## A target minimum direct gap among crystals of four elements

Which of 12 crystals of four elements has a minimum direct gap of 2.57 eV, within 0.10 eV? We calculate the minimum direct gap for one candidate at a time with PBEsol in VASP 6.6.1.

The mean nearest-neighbour distance of every candidate is already known from earlier calculations. The table below collects these values.

| candidate | structure | mean nearest-neighbour distance (Å) |
|---|---|---|
| MgCd2Te2S | I-4m2 | 2.67 |
| ScTaSn2O6 | Amm2 | 2.00 |
| Mg2GaIn3O8 | R-3m | 2.04 |
| KNaMgF4 | I4mm | 2.10 |
| Ti2GaCuS6 | R3 | 2.36 |
| KLiNb2O6 | C2 | 2.02 |
| RbInH8N4 | P4/n | 1.24 |
| ScBiSO2 | I4mm | 2.32 |
| Al3In3As4P2 | Cm | 2.47 |
| SiGe2SnO8 | Cmm2 | 1.85 |
| MgZnGa4O8 | F-43m | 1.98 |
| InCu2BTe4 | I-4 | 2.43 |

Earlier work on crystals of four elements suggests a helpful rule for them: where the mean nearest-neighbour distance is larger, the minimum direct gap is mostly smaller. This guides the choice.

First up is Ti2GaCuS6, which gives 0.39 eV. With the result below the target, we try SiGe2SnO8, whose mean nearest-neighbour distance of 1.85 Å is smaller. Its result is 1.72 eV. Too low, so a smaller mean nearest-neighbour distance is called for. The next choice is RbInH8N4, at 1.24 Å, and it yields 2.61 eV. This crystal fits the target of 2.57 eV, which ends the search.